The goal is a mean nearest-neighbour distance of 2.7840 Å for AgBr (rock salt), within 0.0060 Å. The setting varied is the pressure. Calculations use PBE+D3(BJ) in CP2K. Only the settings 0, 2, 4, 6 and 8 GPa are available for runs.

The first run is at 0 GPa. It gives 2.8837 Å. The current value is too high. It is known that pressure usually brings the atoms closer together. The search therefore moves to 4 GPa, which gives 2.8122 Å. A linear estimate from the last two runs puts the target near 5.6 GPa. The closest setting that can be used is 6 GPa. It gives 2.7850 Å. The result matches the target of 2.7840 Å within the tolerance. No further runs are needed.